We want to know at which thickness of a film with (001) faces the minimum direct gap of SrS (rock salt) comes to 2.48 eV, allowing 0.01 eV either way. PBE calculations in FLEUR will tell us. All calculations start from structures relaxed beforehand with LDA. In this exercise, calculations are limited to 8.9, 11.8, 14.8 and 17.7 Å.

We start at 14.8 Å and get 2.38 eV.

The value lies below the target, and one run alone does not show the direction. So we also calculate at 11.8 Å and get 2.42 eV.

We are closer now, but still short of the target. Going further to 8.9 Å gives 2.48 eV.

We are within the tolerance now, so the search stops here after three runs.